# Searching films with (11-20) faces for a given electron affinity

Among 11 films with (11-20) faces, we look for one with an electron affinity of 3.83 eV, to within 0.03 eV. Each candidate is calculated in turn, with PBEsol in GPAW 26.7.0. The structures used here had already been relaxed with PBE.

Earlier calculations give us the band gap of every candidate, listed below.

```
candidate          crystal structure                    film  band gap (eV)
Bi2SbAs(11-20)                     –  9 Å, As at the surface          0.226
GaAl3N4(11-20)                  P3m1                   7.9 Å          2.336
InBP2(11-20)                    P3m1                   7.3 Å          0.559
AlGaInP3(11-20)                 P3m1                   4.0 Å          2.063
MgZn2SeS2(11-20)                P3m1                   7.9 Å          2.374
GeSn2Te2Se(11-20)               P3m1                   6.5 Å          0.644
Bi(11-20)                       R-3m                   6.9 Å          0.206
Hg(11-20)                     P6/mmm                   5.6 Å          0.566
Be2Cd2TeS3(11-20)               P3m1                   7.8 Å          1.675
SiSnC2(11-20)                 P6_3mc                   8.4 Å          0.358
In2CO(11-20)                    P3m1                   3.7 Å          0.368
```

Earlier results give a guide for films with (11-20) faces: when the band gap is larger, the electron affinity is mostly smaller.

Our first calculation, for Bi(11-20), gives 4.12 eV. That is too high, so next we take a crystal with a larger band gap: GeSn2Te2Se(11-20), whose band gap is 0.644 eV. It gives 4.05 eV. Going by a straight line through the last two points, a band gap of about 2.021 eV should hit the target. The nearest candidate left is AlGaInP3(11-20) (2.063 eV), giving 3.61 eV. Below the target, so we choose Be2Cd2TeS3(11-20), whose band gap of 1.675 eV is smaller, and obtain 3.75 eV. Let's close this search. Our rule and the runs so far tell us the right crystal should sit between 0.644 eV and 1.675 eV in band gap. There is no remaining candidate in that interval. Of everything we computed, Be2Cd2TeS3(11-20) came closest, with 3.75 eV.